Our goal was a mean nearest-neighbour distance of 2.6018 Å, within 0.0020 Å, for Zr2InCo2 (P4/mbm). The question was which strain along [100] under uniaxial stress gave this, and we found out by calculation with PBEsol in VASP 6.6.1. We restricted ourselves to -3, -1.5, 0, +1.5 and +3 %, because no calculations could be carried out at any other setting.

We began with a run at 0 %, which gave 2.6299 Å. We were too high at this stage. Since stretching a crystal usually moves its atoms apart, we moved to -1.5 %, on the side that should correct this. That run gave 2.6157 Å. A straight line through the last two runs reached the target at about -3.0 %. The nearest setting available was -3 %, which gave 2.6018 Å. That result fell within the tolerance of the target, and we ended the search after three runs.